The aim is to find the biaxial strain in the (001) plane at which the volume per atom of Zr4Ti3N7 (C2/m) reaches 11.29 Å³, within 0.03 Å³. This is determined by calculations with MACE-MPA-0 in MACE 0.3.16. Calculations are available only at -2, -1, 0, +1 and +2 %.

At 0 %, the first calculation yielded 11.16 Å³. Because stretching a crystal usually gives it more volume, a result that is too low indicates on which side the next setting lies. +2 % was therefore run, giving 11.43 Å³. A linear estimate from the last two results places the target near +1.0 %. The closest available setting is +1 %, which gave 11.29 Å³. The required value of 11.29 Å³ is reproduced within the tolerance. No further settings were tried.